We search 14 crystals of space group Cm for a minimum direct gap of 1.6 eV, allowing a tolerance of 0.1 eV. Each candidate is treated individually with Quantum ESPRESSO 7.5 at the PBEsol level. The mean atomic mass of each candidate, already known, is listed below.

```
candidate       mean atomic mass (u)
In5BP6                         64.23
AlGa3InAs4P                    68.16
Al7As3P4                       38.40
Al5In3Sb4As2P2                 73.64
Mg2GeSnO4                      37.99
Ta2NbAsO10                     49.27
YAl2Ga2InP6                    48.58
HfSiC2                         57.65
Ga4InP5                        54.86
Zn4CdO5                        45.39
Na3AgH4O4                      20.41
Al2Ga3Sb3P2                    69.04
ScGa2In3As6                    81.53
Ga5As3P2                       63.53
```

As earlier results for crystals of space group Cm show, candidates whose mean atomic mass is higher usually have a minimum direct gap that is smaller. The search is steered by this trend.

The search starts with YAl2Ga2InP6, which gives 1.2 eV.

This result is too low, so a crystal with a lower mean atomic mass is chosen next: Mg2GeSnO4, with a mean atomic mass of 37.99 u. It gives 2.2 eV.

The linear estimate based on the preceding two results gives a mean atomic mass of roughly 44.34 u. We therefore calculate Zn4CdO5 (45.39 u), the closest remaining candidate, and obtain 0.3 eV.

Drawing a straight line through the last two points, the target corresponds to a mean atomic mass near 40.33 u. Of those left, Al7As3P4 is closest at 38.40 u, and its result is 1.6 eV.

Its result meets the target of 1.6 eV, so this is the crystal that was looked for.